# Pressure needed to reach a target density in CaHfAl2O6 (R32)

We look for the pressure at which the density of CaHfAl2O6 (R32) equals 6.53 g/cm³, allowing a tolerance of 0.02 g/cm³. The answer comes from calculations with CHGNet 0.3.0+D3(BJ) in the chgnet package. The data set covers the settings 0, 2.5, 5, 7.5 and 10 GPa and no others.

We begin at 5 GPa, where the calculation gives 6.36 g/cm³.

Because pressure raises the density, a result that is too low tells us which side to search on. The next run uses 10 GPa and gives 6.52 g/cm³.

That result is close enough to the target of 6.53 g/cm³, and no further runs are needed.